**Ni2CuSn (F-43m): control of the lattice parameter a by variation of the pressure**

Calculations with r2SCAN+rVV10, performed in VASP, are used to find the pressure that brings the lattice parameter a of Ni2CuSn (F-43m) to 5.8664 Å within 0.0030 Å. Runs are possible at 0, 1.5, 3, 4.5 and 6 GPa only, and no other settings were considered.

The search is started at 0 GPa, which yields 5.9134 Å.

The last value was found to be too high. This points to the side of 3 GPa, because pressure usually shortens the lattice parameters, and a value of 5.8805 Å was obtained with that setting.

The straight line through the two latest values crosses the target at roughly 4.3 GPa. Accordingly, 4.5 GPa is chosen as the nearest available setting, and 5.8650 Å is obtained.

This result meets the target within the tolerance. The search was accordingly concluded, three runs having been made in all.